### Formation energy across crystals of space group I4mm: searching for a target value

We have 10 crystals of space group I4mm and want the one whose formation energy is -0.916 eV/atom, give or take 0.100 eV/atom. Each candidate is calculated separately with PBEsol in Quantum ESPRESSO. For each candidate the mean atomic mass is already available:

```json
[
  {"candidate": "MnAl4FeMo6", "mean atomic mass (u)": 66.2},
  {"candidate": "AlCuPtRu2", "mean atomic mass (u)": 97.5},
  {"candidate": "HfRuPb2O6", "mean atomic mass (u)": 79.0},
  {"candidate": "AlAgPtRu2", "mean atomic mass (u)": 106.4},
  {"candidate": "Sr3NbGaO7", "mean atomic mass (u)": 44.8},
  {"candidate": "Sr3ZrTiO7", "mean atomic mass (u)": 42.8},
  {"candidate": "VMoSe5", "mean atomic mass (u)": 77.4},
  {"candidate": "Al8CoPtRh4Ru2", "mean atomic mass (u)": 67.7},
  {"candidate": "YAlInN3", "mean atomic mass (u)": 45.5},
  {"candidate": "Sr3NbAlO7", "mean atomic mass (u)": 41.2}
]
```

Earlier results for crystals of space group I4mm show that those with a higher mean atomic mass mostly have a higher formation energy. That is a useful guide when choosing the next candidate.

I started with MnAl4FeMo6, which gives -0.129 eV/atom. That is too high, so the next candidate should have a lower mean atomic mass: YAlInN3, with 45.5 u. It gives -0.831 eV/atom. So this crystal is the one, found after two runs.